### The pressure at which SiGe2 (C2/m) reaches the wanted maximum zone-centre phonon frequency without LO shift

Our aim was to tune the pressure until the maximum zone-centre phonon frequency without LO shift of SiGe2 (C2/m) came within 4.0 cm⁻¹ of 421.8 cm⁻¹. All runs were done in tblite 0.8.0 with GFN1-xTB. The runs were limited to 0, 2, 4 and 8 GPa, so no other settings were available to us.

At 0 GPa, the result is 384.8 cm⁻¹. The value from the first run, at the extreme setting, was too low. With only one direction left to go, we moved on to 4 GPa. This run gave 423.9 cm⁻¹. This is close enough to 421.8 cm⁻¹, and we are done after two runs.